**Which biaxial strain in the (001) plane gives ScAlO3 (Pnma) the wanted strain normal to the plane**

Question: at which biaxial strain in the (001) plane does the strain normal to the plane of ScAlO3 (Pnma) reach 1.7 %, within 0.2 %? Calculations with rigid-ion Morse in LAMMPS 22 Jul 2025 answer it. Runs are available only at -2.4, -1.2, +1.2 and +2.4 %.

The search starts at −1.2 %. The result is 0.8 %.

The value so far is too low. Since a crystal that is stretched in a plane usually gets thinner across it, the next setting is −2.4 %. It gives 1.7 %.

This is within the tolerance. The search ends.